At what strain along [0001] under uniaxial stress does the volume per atom of AlCuO2 (R-3m) reach 9.85 Å³, within 0.01 Å³? We answer this with HSE06 calculations in VASP 6.6.1. Keep the available settings in mind. They are -2, -1, 0, +1 and +2 %, and nothing in between.

First run: at 0 %, we get 9.95 Å³. The last value was too high. Since stretching a crystal usually gives it more volume, the right move is toward −1 %. The result there is 9.90 Å³. The linear estimate from the last two runs is about −2.0 %. The nearest setting is −2 %. There we get 9.85 Å³. That falls within the tolerance. We are done after three runs.

For reference, the table collects every run described so far. They appear in the order they were made.

```
strain (%),volume per atom (Å³)
0,9.95
-1,9.90
-2,9.85
```